## Finding a crystal with a required density among crystals of space group R3m that contain phosphorus

We wish to identify which of 8 crystals of space group R3m that contain phosphorus comes within 0.03 g/cm³ of a density of 4.45 g/cm³. Each candidate is calculated separately in VASP 6.6.1 with PBEsol. For every candidate the mean atomic mass is already known, as listed in the following table.

```
candidate   mean atomic mass (u)
Ga4Sb2PN                   70.92
Ga4InAs3P2                 68.04
Ga4In3P7                   60.01
AlIn3Sb2P2                 84.61
Ga4AsP3                    55.84
Ga7As3P4                   59.77
Ga3InP4                    55.99
Al3GaAsP3                  39.81
```

It helps to know a trend seen in earlier results for crystals of space group R3m that contain phosphorus: a higher mean atomic mass usually comes with a higher density. We rely on this trend when picking candidates. A first calculation is made for AlIn3Sb2P2. The result is 4.94 g/cm³. The result lies above the target. We therefore turn to Ga4Sb2PN, which has a lower mean atomic mass of 70.92 u, and obtain 5.40 g/cm³. The value for Ga4Sb2PN lies further from the target than before, so the mean atomic mass cannot be the only consideration. We nevertheless continue with the search. We are above the target, so we look for a lower mean atomic mass. The choice falls on Ga4AsP3, with 55.84 u, which gives 4.48 g/cm³. Since the value lies within the tolerance, this is the crystal we set out to find. In total the search required three runs.